For TaNbC2 (P-6m2), which biaxial strain in the (0001) plane gives a Fermi velocity of 3.581 ×10⁵ m/s, within 0.020 ×10⁵ m/s? I find out by running LDA calculations in the unnamed code. I can only run the calculations at -2.4, -1.6, -0.8 and 0 %, so the answer must be picked from these settings.

I start at -1.6 % and get 3.689 ×10⁵ m/s. Since the result is too high and one run shows no direction, I add a run at -2.4 %. It gives 3.792 ×10⁵ m/s. According to a linear estimate from the last two runs, about -0.76 % should hit the target. The nearest available choice is -0.8 %. It yields 3.583 ×10⁵ m/s. That is close enough to 3.581 ×10⁵ m/s, and the search ends.